Calculations with LDA in VASP 6.6.1 search 15 crystals of space group P4/mmm that contain oxygen for a volume per atom of 12.057 Å³, within 0.200 Å³. One candidate is calculated at a time.

Each candidate's mean atomic mass is known beforehand, as listed below.

| candidate | mean atomic mass (u) |
|---|---|
| BaCaSn2O6 | 51.08 |
| InPb2AsO6 | 70.01 |
| CdHgO2 | 86.25 |
| Sr2ZrSnO6 | 48.12 |
| Ca2TaSnO6 | 47.58 |
| ZnCdO2 | 52.45 |
| LaAl2BiO6 | 49.78 |
| Sr2MgTeO6 | 42.31 |
| BaNaTa2O6 | 61.82 |
| BaSrHfSnO6 | 61.81 |
| WClO2 | 62.82 |
| ZrRuPb2O6 | 70.27 |
| Ba6GeSnO2 | 104.73 |
| Li2TaNbO6 | 38.37 |
| SrMgNb2O6 | 39.37 |

For crystals of space group P4/mmm that contain oxygen, earlier results link a higher mean atomic mass with a larger volume per atom in most cases. The choice of the next candidate followed this rule.

The first candidate is InPb2AsO6. Its volume per atom is 12.585 Å³.

The result is too high. The next crystal, WClO2, has a lower mean atomic mass of 62.82 u. It yields 17.013 Å³.

WClO2 does not follow the rule of thumb. Its result lies further from the target. Other factors besides the mean atomic mass play a part. The search continues. Since we are above the target, we move to a lower mean atomic mass and try Ca2TaSnO6, with a mean atomic mass of 47.58 u. This gives 12.655 Å³.

This exceeds the target. Sr2MgTeO6 is chosen next, since its mean atomic mass of 42.31 u is lower. The result is 12.536 Å³.

The value is too high. The search moves to a lower mean atomic mass. SrMgNb2O6, with 39.37 u, gives 12.455 Å³.

This is too high. A crystal with a lower mean atomic mass is next. This is Li2TaNbO6, with a mean atomic mass of 38.37 u. It gives 11.923 Å³.

This crystal is the one sought. The search needed six runs in total.